Among 11 crystals that contain tin, one with a band gap of 4.851 eV, within 0.200 eV, is sought. Calculations with G0W0@PBE in VASP are run one candidate at a time. The structures used here were relaxed with r2SCAN before these calculations were made. The candidates and their known mean atomic masses are listed below.

```json
[
  {"candidate": "Hf3SnO8", "structure": "Pm-3m", "mean atomic mass (u)": 65},
  {"candidate": "Sr2ZrSnO6", "structure": "Fm-3m", "mean atomic mass (u)": 48},
  {"candidate": "CaSnO3", "structure": "cubic perovskite", "mean atomic mass (u)": 41},
  {"candidate": "SnO2", "structure": "C2/c", "mean atomic mass (u)": 50},
  {"candidate": "Zn2GeSnO6", "structure": "R3", "mean atomic mass (u)": 42},
  {"candidate": "Si2GeSnO8", "structure": "P-1", "mean atomic mass (u)": 31},
  {"candidate": "ZrTiSn2S8", "structure": "C2/m", "mean atomic mass (u)": 53},
  {"candidate": "Si5Sn", "structure": "I-4m2", "mean atomic mass (u)": 43},
  {"candidate": "Si11Sn", "structure": "C2", "mean atomic mass (u)": 36},
  {"candidate": "SrSnB2O6", "structure": "R-3", "mean atomic mass (u)": 32},
  {"candidate": "SnTe", "structure": "P6_3/mmc", "mean atomic mass (u)": 123}
]
```

Earlier results for crystals that contain tin show a trend. Those with a higher mean atomic mass mostly have a smaller band gap. We use this to guide the choice. The search begins with Hf3SnO8. Its band gap is 1.608 eV. The value falls short of the target. Si2GeSnO8, whose mean atomic mass is lower at 31 u, is calculated next. It gives 4.821 eV. This is the crystal we were looking for. No more candidates are needed.